**Screening crystals that contain scandium for a wanted mean nearest-neighbour distance**

The question for this entry: which of 13 crystals that contain scandium has a mean nearest-neighbour distance of 2.12 Å, within 0.04 Å? We calculate the mean nearest-neighbour distance with PET-OMat-S in UPET, one candidate at a time.

We have the mean atomic mass for all candidates in hand. Here it is.

| candidate | mean atomic mass (u) |
|---|---|
| SrScB4C4 (P4/m) | 22.4 |
| ScCo3Rh3P4 (Pm) | 59.5 |
| ScGa3B3 (R3m) | 40.9 |
| YSc4InN6 (P4mm) | 39.0 |
| ScB2P3 (Cmcm) | 26.6 |
| ScAl2BiO6 (P-3m1) | 40.4 |
| Lu3Sc5Se (P-62m) | 92.1 |
| YSc3InN5 (R3m) | 40.9 |
| YSc2Al2N5 (C2/m) | 30.3 |
| Rb2ScAgBr6 (Fm-3m) | 80.3 |
| ScAl2GaN4 (R3m) | 28.1 |
| ScTaGe2S6 (Fm-3m) | 56.4 |
| ScAl2InN4 (Ama2) | 33.7 |

Among crystals that contain scandium, a higher mean atomic mass mostly goes with a larger mean nearest-neighbour distance, according to earlier results. This tells us where to look first. For YSc3InN5, the first candidate, the mean nearest-neighbour distance is 2.30 Å. The result is above the target. We move to a lower mean atomic mass and pick YSc2Al2N5 (30.3 u), which gives 2.14 Å. The result lies within the tolerance, so this crystal is the one we wanted.